This part asks at which biaxial strain in the (11-20) plane the mean nearest-neighbour distance of ScTaS2 (P-3m1) comes to 2.605 Å, with a tolerance of 0.002 Å. To answer this, calculations were run with PBE in GPAW. It should be kept in mind that runs are possible only at 0, +1.5, +3 and +4.5 %.

The value at 0 %, the first setting tried, is 2.557 Å. Because stretching a crystal usually moves its atoms apart, and the value at this point is too low, it makes sense to move to +3 %. This run gave 2.587 Å.

Drawing a straight line through the last two results puts the target at about +4.8 %. The closest available setting is +4.5 %, and there the value is 2.604 Å. This meets the target: at +4.5 %, the value is 2.604 Å, after three runs in total.